The question is at which pressure the lattice parameter a of Al2SeS (R3m) reaches 3.63 Å, within 0.01 Å. I answered it with r2SCAN+rVV10 calculations in VASP. Keep in mind that I can only compute at 0, 1.5, 3 and 4.5 GPa.

At 4.5 GPa the first calculation gives 3.58 Å.

The result so far is too low, and pressure usually shortens the lattice parameters. That points to 1.5 GPa, and the run there gave 3.63 Å.

That meets the target within the tolerance, after two runs.